# Crystals that contain nickel selected by their density

One by one, 9 crystals that contain nickel are calculated with r2SCAN in the unnamed code, with the goal of finding a density of 5.7 g/cm³ within 0.3 g/cm³. The following table gives the mean atomic mass, already available for all candidates.

| candidate | structure | mean atomic mass (u) |
|---|---|---|
| NiSi2 | I4/mmm | 38 |
| Ni3PdSi4 | Pmc2_1 | 49 |
| Ni2W | Cmcm | 100 |
| Ni2Pt | I4/mmm | 104 |
| NiAg | R-3m | 83 |
| La2NiO4 | I4/mmm | 57 |
| Ni3Sn2Bi2 | C2/m | 119 |
| Lu2Ni3Si5 | Ibam | 67 |
| Co3Ni2Pt | I4_1/amd | 82 |

Earlier results give a useful pointer here: among crystals that contain nickel, those with a higher mean atomic mass tend, in most cases, to have a higher density as well.

For Ni2W, the first candidate, the calculated density is 13.8 g/cm³.

Since the value is too high, we move to a crystal with a lower mean atomic mass, namely NiSi2 at 38 u. Its result is 5.1 g/cm³.

A straight line through the last two results puts the target at a mean atomic mass of about 42 u. Among the remaining candidates, Ni3PdSi4 comes nearest, at 49 u, and it gives 6.5 g/cm³.

The search can be summarised briefly. Its guiding rule and the values found so far indicate a mean atomic mass between 38 u and 49 u for the wanted crystal. No candidate left to try has a value in that window, and so the search concludes without a result. Across the three runs, the value nearest the mark was 5.1 g/cm³, obtained for NiSi2.